# Effect of strain along [100] under uniaxial stress on the minimum direct gap of Ba2ZrTiO6 (Amm2)

This section determines, by PBE calculations in VASP, the strain along [100] under uniaxial stress for which the minimum direct gap of Ba2ZrTiO6 (Amm2) is 3.145 eV, within 0.008 eV. The setting can take only the values -1, -0.5, 0, +0.5 and +1 %, and no others are available for calculation.

At -1 %, the first run yields 3.228 eV. At the limit of the range the value obtained was higher than required. The search therefore moves inward to -0.5 %, for which the calculation gives 3.185 eV. The straight line through the two most recent points crosses the target at about -0.03 %. A run at 0 %, the nearest available setting, gives 3.146 eV. This result lies within the tolerance, and the search ended.